The question is which of 13 crystals of space group C2/m has a formation energy of -2.6291 eV/atom, within 0.1000 eV/atom. The formation energy is calculated with r2SCAN in the unnamed code, one candidate at a time.

The mean atomic mass is available for all candidates. The table shows it.

| candidate | mean atomic mass (u) |
|---|---|
| Ba6NO3F2 | 77.0 |
| Y2Sc3AlN6 | 35.3 |
| Mg4NiO5 | 23.6 |
| MgV2O6 | 24.7 |
| Al2Ga2GeO8 | 30.3 |
| Sc3InN4 | 38.2 |
| ZrTa2CrW2 | 145.5 |
| V2Cd2O7 | 39.9 |
| Mg2GeSnO6 | 33.6 |
| YSc4N5 | 33.9 |
| TiAl | 37.4 |
| Al2InCu3O6 | 38.0 |
| CoW7 | 168.2 |

Guide for the search: earlier results for crystals of space group C2/m. In these, the formation energy is mostly higher where the mean atomic mass is higher.

1. The first calculation is for Y2Sc3AlN6. The result is -1.8493 eV/atom.
2. The last result is too high. A crystal with a lower mean atomic mass is next. This is Mg4NiO5, with a mean atomic mass of 23.6 u. It gives -2.6134 eV/atom.

The condition is fulfilled by this crystal. No further candidates are examined.